MgGeN2 (R3m): finding the biaxial strain in the (0001) plane that gives the wanted mean nearest-neighbour distance

The question here is which biaxial strain in the (0001) plane gives MgGeN2 (R3m) a mean nearest-neighbour distance of 1.8985 Å, within 0.0009 Å. I calculated it with MACE-MPA-0 in MACE 0.3.16. I have -0.75, 0, +0.75 and +1.5 % to choose from when setting up runs, and nothing in between.

I started at -0.75 %, which gives 1.8925 Å. The result so far is too low. Since stretching a crystal usually moves its atoms apart, I moved to 0 %, which gives 1.8984 Å. That is close enough to 1.8985 Å, so I ended the search here.